## Adjustment of biaxial strain in the (0001) plane to reach the required in-plane stress of AlN (wurtzite)

The objective was an in-plane stress of -4.410 GPa (tolerance 0.900 GPa) for AlN (wurtzite), adjusted through the biaxial strain in the (0001) plane. Runs were done in SIESTA 5.4.2 with PBE. No runs could be made outside the settings -2, -1, +1 and +2 %.

Run one was done at -2 % and gave -9.681 GPa. It was known that more stretching needs more tensile stress. As the current value was too low, the search moved to +1 %, which gave 4.211 GPa. By linear estimate from the two latest runs, the target lay near -0.9 %. The next run used -1 % and gave -4.643 GPa. This satisfied the target value, -4.410 GPa, within the tolerance. The search was stopped after three runs.

A complete log of the runs, in order of execution, follows.

| strain (%) | in-plane stress (GPa) |
|---|---|
| -2 | -9.681 |
| 1 | 4.211 |
| -1 | -4.643 |